Which of 13 crystals that contain barium has a mean nearest-neighbour distance of 2.572 Å, within 0.020 Å? We calculated the mean nearest-neighbour distance with revPBE in SIESTA 5.4.2, one candidate at a time.

The known values of the mean atomic mass for the candidates are given in the following table.

| candidate | structure | mean atomic mass (u) |
|---|---|---|
| Ba2ZrTiO6 | Fm-3m | 51 |
| BaTiO3 | R3m | 47 |
| BaTi3Pb2O9 | Cmmm | 56 |
| BaSrRu2O6 | Imm2 | 52 |
| BaRu2P2 | I4/mmm | 80 |
| BaAg2SnS4 | I222 | 75 |
| BaSr2Ti3O9 | Cmmm | 40 |
| BaSrZrTiO6 | Pmmm | 46 |
| Ba2ZrTiO6 | Amm2 | 51 |
| BaCaTi2O6 | Cmcm | 37 |
| Ba2TiSnO6 | Amm2 | 54 |
| BaSrTi2O6 | P4/mmm | 42 |
| BaCaTi2O6 | P4/mmm | 37 |

Earlier results establish a tendency within crystals that contain barium: those with a higher mean atomic mass mostly have a larger mean nearest-neighbour distance. The candidates were chosen with this in mind. The search started with BaTi3Pb2O9, whose mean nearest-neighbour distance comes out as 2.168 Å. As the result falls short of the target, we turned to a crystal with a higher mean atomic mass, namely BaRu2P2 (80 u), which yields 2.573 Å. With the tolerance met, this crystal is identified as the one sought.